This workflow searches 14 crystals that contain lithium for a minimum direct gap of 5.6 eV, accepting results within 0.2 eV. Each candidate is calculated in turn with HSEsol in VASP. The crystal structures were relaxed beforehand with PBEsol.

The table below gives the known mean atomic mass of every candidate.

\begin{tabular}{lrr}
\hline
candidate & structure & mean atomic mass (u) \\
\hline
NaLi2Sb & Heusler & 39.66 \\
LiGe2N3 & Cmc2\_1 & 32.37 \\
LiTa3O8 & Pmmn & 56.48 \\
Li2Se & antifluorite & 30.95 \\
LiHgPO4 & Pnma & 43.21 \\
Li4Hf2SiGeO10 & P-4m2 & 35.86 \\
Li2TiSiO5 & P4/nmm & 18.87 \\
SrLi4Se2I2 & P4/mmm & 58.57 \\
LiCuCl2 & Pmn2\_1 & 35.35 \\
Li2NbSbO6 & R3 & 32.45 \\
Li3BiO4 & Pmn2\_1 & 36.72 \\
LiGaSe2 & I-42d & 58.65 \\
LiCl & rock salt & 21.20 \\
LiCdP & half-Heusler & 50.11 \\
\hline
\end{tabular}

Among crystals that contain lithium, a higher mean atomic mass has mostly gone with a smaller minimum direct gap in earlier results. The search uses this to decide which candidate to try.

The first candidate is LiCdP, with a calculated minimum direct gap of 1.4 eV.

The last result is short of the target, so the search moves to Li2TiSiO5, which has a lower mean atomic mass (18.87 u). It returns 5.5 eV.

This is the crystal the search was looking for, so it ends here.